**Searching crystals of space group P3m1 for a target elastic constant C12**

Calculations with MACE-MPA-0 in MACE, made for one candidate at a time, are to find which of 10 crystals of space group P3m1 has an elastic constant C12 of 94.4 GPa, within 5.0 GPa. From earlier calculations, the volumes per atom of the candidates are as follows.

```
candidate   volume per atom (Å³)
GaCuSO                     15.50
NbVCN                      10.12
CaZnCdS3                   25.93
MgZnSe2                    25.47
La2YScO6                   14.48
Ca2CdHgS4                  29.23
ZnSnAsP                    24.95
V3Co2NiSi3                 13.65
TiAlCu                     15.07
InAuS2                     25.73
```

Previous results for crystals of space group P3m1 show volume per atom and elastic constant C12 mostly moving in opposite directions, those with a larger volume per atom having a lower elastic constant C12. This guides the selection. For CaZnCdS3, the first candidate, the calculated elastic constant C12 is 36.0 GPa. This is too low, so a crystal with a smaller volume per atom comes next: GaCuSO, with a volume per atom of 15.50 Å³. It gives 94.3 GPa. This crystal is therefore the one sought, and the search ends.